### Screening crystals of space group R-3 for a wanted mean nearest-neighbour distance

Which of 11 crystals of space group R-3 has a mean nearest-neighbour distance of 2.324 Å, within 0.030 Å? To answer this, candidates are calculated one after another with LDA in CP2K.

The following table gives the known mean atomic mass of each candidate.

| candidate | mean atomic mass (u) |
|---|---|
| Zn3CdSe8 | 78.36 |
| GaInO3 | 46.51 |
| CrGeTe3 | 101.49 |
| CrSnTe3 | 110.70 |
| CdGeO3 | 46.61 |
| Sc2GaInO6 | 37.04 |
| La2ZnNiO6 | 49.79 |
| CrSiTe3 | 92.58 |
| CaSnO3 | 41.36 |
| Y2SnPbO6 | 59.97 |
| MgTiO3 | 24.03 |

For crystals of space group R-3, earlier results show that a higher mean atomic mass mostly goes with a larger mean nearest-neighbour distance, and the choice of candidates followed this trend. We start with CrGeTe3, which gives a mean nearest-neighbour distance of 2.567 Å. Too high, so a crystal with a lower mean atomic mass is tried: Zn3CdSe8, at 78.36 u, which gives 2.462 Å. A straight line through the last two results puts the target at a mean atomic mass of about 47.96 u. Of the remaining candidates, CdGeO3 comes nearest (46.61 u), and it gives 1.931 Å. A linear estimate from the last two results points to a mean atomic mass of about 70.11 u. The closest remaining candidate is Y2SnPbO6, with 59.97 u, which gives 2.128 Å. The target was 2.324 Å. Judging by the results and the guiding rule, this requires a mean atomic mass from 59.97 u to 78.36 u. No candidate left to try has a value in this window, so the search stops. The nearest value found was 2.462 Å, for Zn3CdSe8.